The aim is to find the pressure at which the linear thermal expansion coefficient at 300 K of Hf (hcp) reaches 5.6 ×10⁻⁶/K, to within 0.1 ×10⁻⁶/K. The linear thermal expansion coefficient at 300 K is calculated with PBEsol in VASP 6.6.1. Calculations are available only at the following settings: 0, 1.5, 3, 4.5 and 6 GPa.

The search begins at 0 GPa, which gives 6.5 ×10⁻⁶/K.

The search proceeds to 3 GPa and obtains 5.6 ×10⁻⁶/K. This follows from the first run, made at the edge of the range, having returned too high a value, which left only one side to explore. This value is acceptable, being within the tolerance, and the search concludes with two runs in all.